Among 8 films with (11-20) faces, the one with an ionisation energy of 5.21 eV, within 0.06 eV, is sought. The ionisation energy is calculated for one candidate at a time, with revPBE+D3(BJ) in VASP. Relaxation of the structures was done beforehand, with PBEsol. Values of band gap from earlier calculations are available for all candidates. They are shown here.

| candidate | crystal structure | film | band gap (eV) |
|---|---|---|---|
| Al4SbAsP2(11-20) | R3m | 8.0 Å | 0.9 |
| GaInP2(11-20) | P3m1 | 8.0 Å | 1.7 |
| KHgSb(11-20) | P6_3/mmc | 4.8 Å | 1.0 |
| Li2AlAuAs2(11-20) | R3m | 8.5 Å | 0.6 |
| Ca2BrCl3(11-20) | P-6m2 | 9.4 Å | 4.3 |
| GaInN2(11-20) | P3m1 | 8.4 Å | 0.8 |
| AlAuTe2(11-20) | R3m | 8.9 Å | 1.4 |
| CaLiGaAs2(11-20) | P3m1 | 8.3 Å | 0.7 |

Among films with (11-20) faces, a larger band gap has mostly been found together with a higher ionisation energy. The choice of candidates is guided by this.

1. The first candidate is GaInP2(11-20). Its ionisation energy comes out as 5.34 eV.
2. Too high a value is found. Next comes AlAuTe2(11-20), whose band gap is smaller, at 1.4 eV. The result is 5.19 eV.

The crystal sought has therefore been found.